Calculations with rVV10 in the unnamed plane-wave code are used to search 8 crystals of space group Cmm2. The target is a band gap of 2.23 eV, with a tolerance of 0.09 eV. One candidate is calculated at a time. Each candidate's formation energy is available from earlier calculations. These values appear in the table that follows.

```
candidate   formation energy (eV/atom)
Ba3ZrTi2O9                       -3.41
WMoTe4                           -0.07
Ba3Ti2SnO9                       -3.03
CdSn5S6                          -0.46
AlGa4InN6                        -0.16
CdSn5Se6                         -0.33
Ba3HfTi2O9                       -3.42
CdSn5O6                          -1.35
```

The choice is guided by a trend. For crystals of space group Cmm2, those with a higher formation energy mostly show a smaller band gap. The search starts with CdSn5Se6, which gives 0.00 eV. Too low. We move to a lower formation energy and select Ba3HfTi2O9, with -3.42 eV/atom. There the value is 2.19 eV. This meets the target. The value for Ba3HfTi2O9 is 2.19 eV, close enough to 2.23 eV. The search took two runs.